Here, PET-MAD-S 1.6 calculations in UPET locate the biaxial strain in the (100) plane that gives ZnAgPt2 (Pmmm) a mean nearest-neighbour distance of 2.725 Å to within 0.001 Å. Runs are possible at -2, -1, 0, +1 and +2 % only.

The first run, at 0 %, gives 2.714 Å. The current value is too low. It is known that stretching a crystal usually moves its atoms apart. This points the search to +2 %, and the run there gives 2.728 Å. Since the results at 0 % and +2 % bracket the target, the search continues at +1 %, between the two. This gives 2.725 Å. This result is close enough to 2.725 Å, and the search ends after three runs.